**The formation energy across crystals that contain barium: finding a match**

Here the question is which crystal among 11 crystals that contain barium reaches a formation energy of −0.54 eV/atom, within 0.09 eV/atom. We calculate the formation energy candidate by candidate with PBEsol in GPAW 26.7.0.

The table below lists the volume per atom of every candidate, taken from earlier calculations.

\begin{tabular}{lrr}
\hline
candidate & structure & volume per atom (Å³) \\
\hline
BaSrZr2O6 & P4/mmm & 14.31 \\
BaCaCu2Si2 & Pmm2 & 22.23 \\
Ba3Nb2PbO9 & P6\_3/mmc & 16.47 \\
BaZrSeO2 & P4/mmm & 19.28 \\
BaCuSnS4 & I4mm & 23.03 \\
Ba2Zr2Te3Se3 & Amm2 & 29.97 \\
BaH2 & fluorite & 20.36 \\
BaPbO3 & cubic perovskite & 15.68 \\
BaCaHfSnO6 & I-4 & 13.46 \\
Ba2TaBiO6 & R-3 & 15.63 \\
BaSrTiSnO6 & F-43m & 12.96 \\
\hline
\end{tabular}

We can guide the search with a trend seen in earlier results for crystals that contain barium: where the volume per atom is larger, the formation energy is mostly higher as well.

The calculation for Ba2TaBiO6, our first candidate, yields −2.59 eV/atom. That falls short of the target, so we move to BaCuSnS4, which has a larger volume per atom of 23.03 Å³. The calculation gives −0.55 eV/atom. This matches the target of −0.54 eV/atom, so the search stops after two runs.